The task is to find the strain along [0001] under uniaxial stress at which Sn3Te2Se (P-3m1) has a uniaxial stress of 0.48 GPa, within 0.05 GPa, using r2SCAN in VASP. Calculations are available only at the following settings: -1, -0.5, +0.5 and +1 %.

A first run is made at -1 %. It gives -0.47 GPa. Because more stretching needs more tensile stress and the value so far is too low, +0.5 % is the setting to try next. It gives 0.26 GPa. A straight line through the last two runs reaches the target at about +0.95 %. The nearest available setting, +1 %, gives 0.51 GPa. This is within the tolerance, which ends the search after three runs.